**Screening crystals that contain scandium for a specified band gap**

Which of 9 crystals that contain scandium has a band gap of 1.711 eV, to within 0.100 eV? To answer this, the band gap is calculated with LDA in PySCF 2.15.1 for one candidate at a time. Relaxation of the crystal structures was carried out in advance with PBEsol.

Each candidate is listed below with its mean atomic mass, which does not need to be calculated.

| candidate | structure | mean atomic mass (u) |
|---|---|---|
| ScInN2 | P4/nmm | 46.95 |
| ScInN2 | P4/mmm | 46.95 |
| ScAlGa2O6 | R3 | 30.74 |
| ScRh3C | Pm-3m | 73.14 |
| ScNbO4 | P-4m2 | 33.64 |
| Sc2MoN2O2 | P-6m2 | 35.12 |
| ScAl3O6 | P-3m1 | 22.19 |
| ScHf2Nb | Pmm2 | 123.71 |
| ScNi2Sn | Heusler | 70.26 |

Previous results for crystals that contain scandium indicate that the band gap is mostly smaller where the mean atomic mass is higher. This relation informs the selection.

For ScHf2Nb, the first candidate, the calculation yields 0.000 eV. Being too low, this value points to a crystal with a lower mean atomic mass. ScRh3C, with 73.14 u, is calculated next and gives 0.000 eV. To raise the result, the search moves to a lower mean atomic mass, selecting ScNbO4 (33.64 u). The value obtained is 1.746 eV. This crystal is therefore the one sought, and the search ends.